### Finding the biaxial strain in the (0001) plane that gives NaLiNb2O6 (R3) a set band gap

At which biaxial strain in the (0001) plane does the band gap of NaLiNb2O6 (R3) reach 3.512 eV, within 0.006 eV? r2SCAN calculations in VASP 6.6.1 answer this. All crystal structures had been relaxed with PBEsol before these calculations. The available settings are -2, -1, 0, +1 and +2 %, and no others.

The run at 0 % comes first and returns 3.544 eV. Since one run cannot tell which way lowers the value, the next run is at -1 %, giving 3.576 eV. From a straight line through the last two points, the target lies at about +1.0 %. At +1 %, the nearest available setting, the run gives 3.513 eV. That meets the target 3.512 eV within the tolerance. Search complete after three runs.